# The band gap we want: a search through films that contain gallium

You want to know which of 13 films that contain gallium comes to a band gap of 2.31 eV, give or take 0.09 eV. I work through them one at a time with PBE in Quantum ESPRESSO.

The mean nearest-neighbour distance of each candidate is known from earlier calculations and appears in the table below.

| candidate | crystal structure | film | mean nearest-neighbour distance (Å) |
|---|---|---|---|
| AlGa3Sb2As2(11-20) | P3m1 | 4.2 Å | 2.485 |
| GaN(110) | zinc blende | 8.0 Å | 1.922 |
| GaInP2(0001) | – | 13 Å, In at the surface | 2.347 |
| LiSc2Ga2(100) | P4/mbm | 10.3 Å | 2.721 |
| HfGaRh(10-10) | P-62m | 12.5 Å | 2.639 |
| Ga5As2P3(100) | I-4m2 | 7.9 Å | 2.384 |
| Sc2GaN3(10-10) | P-3m1 | 5.5 Å | 1.968 |
| ScGaO3(100) | C2/m | 12.7 Å | 1.904 |
| Al3Ga2As5(11-20) | R3m | 8.1 Å | 2.463 |
| Ga2PN(11-20) | P3m1 | 3.6 Å | 1.961 |
| Ga2AsP(110) | Pmc2_1 | 3.4 Å | 2.353 |
| Ga2InAsP2(100) | Imm2 | 6.1 Å | 2.421 |
| La3Ga4Ag2(10-11) | – | 9 Å, Ag at the surface | 2.780 |

The choice follows a trend from earlier results for films that contain gallium: a larger mean nearest-neighbour distance mostly comes with a smaller band gap. First comes AlGa3Sb2As2(11-20). Its band gap is 1.58 eV. The value is too low. Next is Ga2AsP(110), with a smaller mean nearest-neighbour distance of 2.353 Å, and it gives 1.99 eV. From the last two results, a straight line gives about 2.250 Å for the mean nearest-neighbour distance. I take GaInP2(0001) (2.347 Å), the nearest candidate left, and get 0.00 eV. Against the rule of thumb, GaInP2(0001) takes me further from the target. Clearly more than the mean nearest-neighbour distance matters. Since the result lies below the target, I pick ScGaO3(100), whose mean nearest-neighbour distance is smaller at 1.904 Å. It gives 3.44 eV. The linear estimate from the last two results points to a mean nearest-neighbour distance of about 2.050 Å. Sc2GaN3(10-10) is nearest among those left, with 1.968 Å, and comes out at 2.00 eV. A linear estimate places the target at a mean nearest-neighbour distance near 1.954 Å. Among the remaining crystals, Ga2PN(11-20) with 1.961 Å is closest. It gives 2.30 eV. This lies within the tolerance, so the search ends with this crystal after six runs.